Searching among crystals that contain zinc for a chosen formation energy

We look for a crystal with a formation energy of -2.0299 eV/atom, within 0.0800 eV/atom, among 10 crystals that contain zinc. Each candidate is calculated separately with SevenNet-l3i5, using SevenNet 0.13.0. For each candidate, the mean nearest-neighbour distance has been computed before. The following table lists these values.

```
candidate    structure  mean nearest-neighbour distance (Å)
MgZn3O4             Cm                                 2.00
ZrZn2GeO6           R3                                 1.96
ZnPb3         P6_3/mmc                                 3.35
MgZnBr4           Cmmm                                 2.59
ZnSiO3            C2/m                                 1.78
Zn2SeS          Pmn2_1                                 2.39
Mn2Zn2Te3Se       P3m1                                 2.79
MgZnCd4N4       P4/nmm                                 2.11
MnZnAs          P4/nmm                                 2.42
ZnAu         NiAs type                                 2.70
```

Previous work on crystals that contain zinc indicates that a larger mean nearest-neighbour distance usually accompanies a higher formation energy. This relation helps decide which candidate to try next.

For MgZnBr4, the first candidate, the result is -1.1869 eV/atom.

The value is above the target. The next candidate therefore has a smaller mean nearest-neighbour distance: MgZnCd4N4, at 2.11 Å, gives 0.3985 eV/atom.

The result for MgZnCd4N4 went in the opposite direction to what the rule of thumb suggests, so the mean nearest-neighbour distance is not the whole story. We go on with the search. As the result exceeds the target, we turn to a crystal with a smaller mean nearest-neighbour distance, namely ZrZn2GeO6 (1.96 Å), which yields -1.9953 eV/atom.

This crystal is therefore the one that was looked for, and the search ends here.